### Which biaxial strain in the (0001) plane gives the target strain normal to the plane in Sc3GaO6 (R3)

Which biaxial strain in the (0001) plane gives Sc3GaO6 (R3) a strain normal to the plane of -1.665 %, within 0.200 %? This is found by calculation, with r2SCAN in VASP. Calculations are limited to -2, -1, +1 and +2 %.

Starting at -1 %, the value comes out at 0.928 %. +1 % is tried next because the value so far is too high and a crystal that is stretched in a plane usually gets thinner across it. The result is -0.889 %. A straight line through the two latest points meets the target at roughly +1.9 %. Next is +2 %, the nearest available, giving -1.750 %. The run at +2 % gives -1.750 %, which meets the target of -1.665 %.